### Pressure of Ni (diamond) and the volume per atom required for a given value

The task is to find the volume per atom at which Ni (diamond) has a pressure of -4 GPa, to within 1 GPa. The answer is sought through PBEsol calculations in the unnamed code. Runs can be performed only at 14.401, 15.027, 15.654, 16.279 and 17.532 Å³.

The first calculation, at 15.654 Å³, yields 0 GPa. Given that a smaller volume means a higher pressure, a value that is too high points towards 17.532 Å³. The run at that setting gives -9 GPa. The straight line through the two most recent results meets the target at about 16.49 Å³. The nearest possible setting is 16.279 Å³, and it gives -4 GPa. This falls within the tolerance of the target, so the search ends.